We require the biaxial strain in the (100) plane that brings the volume per atom of Nb3Ga3N8 (Pm) to 14.33 Å³ (tolerance 0.03 Å³). Runs were made with Quantum ESPRESSO at the PBE level. For this study, calculations are possible at -2, -1, 0, +1 and +2 % and at no other setting.

We began at +2 %, which gives 14.61 Å³.

The value so far is too high. Since stretching a crystal usually gives it more volume, the next setting is 0 %, on the side this indicates. It gives 14.34 Å³. The value falls within tolerance, which concludes the search after two runs.